Exercise: adjusting the biaxial strain in the (11-20) plane to set the volume per atom of MoB2 (P6_3/mmc)

At what biaxial strain in the (11-20) plane does the volume per atom of MoB2 (P6_3/mmc) reach 9.78 Å³, to within 0.03 Å³? We answer this with calculations using PBE in VASP. Calculations can only be run at the following settings: 0, +1.5, +3 and +4.5 %.

A first run at +4.5 % yields 10.23 Å³.

At this stage the value is too high. We know that stretching a crystal usually gives it more volume, so we move to +3 % and obtain 10.00 Å³.

From a straight line through the two most recent points, the target lies near +1.6 %. At +1.5 %, the nearest available setting, the result is 9.77 Å³.

The target of 9.78 Å³ is met within the tolerance, and the search ends here.

Below is a summary of all the runs, kept in the order in which they were made.

\begin{tabular}{lr}
\hline
strain (\%) & volume per atom (Å³) \\
\hline
4.5 & 10.23 \\
3 & 10.00 \\
1.5 & 9.77 \\
\hline
\end{tabular}